The aim is to find, among 11 crystals that contain sulfur, a crystal whose density of states near the Fermi level is 0.50 states/eV per atom within 0.01 states/eV per atom. Each candidate is calculated in turn with revTPSS in VASP 6.6.1.

Earlier calculations give the mean nearest-neighbour distance of each candidate, as listed below.

```
candidate,structure,mean nearest-neighbour distance (Å)
Cu3SbS4,P-43m,2.4019
NiCu2PbS4,I-4,2.2741
CoS,NiAs type,2.2991
Hg4TeSe2S,P4/mmm,2.7466
LiTiS2,P-3m1,2.4852
NaTiS2,R-3m,2.5593
CrS,NiAs type,2.4137
FeS,NiAs type,2.2914
KTaS3,cubic perovskite,2.6237
PtGeTeS,R3m,2.6267
LuS,rock salt,2.6739
```

For crystals that contain sulfur, earlier results show that the density of states near the Fermi level is mostly lower when the mean nearest-neighbour distance is larger, so the next candidate is chosen with that in mind.

The first candidate is FeS, and its density of states near the Fermi level comes out as 0.88 states/eV per atom. That is too high, so a crystal with a larger mean nearest-neighbour distance comes next: LuS, with 2.6739 Å. It gives 0.41 states/eV per atom. A straight line through the last two results puts the target at a mean nearest-neighbour distance of about 2.6007 Å. Of those left, KTaS3 comes nearest (2.6237 Å), and it gives 0.33 states/eV per atom. KTaS3 goes the wrong way, which shows that mean nearest-neighbour distance is not all that matters. The search continues from here. Since the value is too low, LiTiS2 follows, with its smaller mean nearest-neighbour distance of 2.4852 Å. The result is 0.50 states/eV per atom. Its result matches the target of 0.50 states/eV per atom within the tolerance, and the search stops after four runs.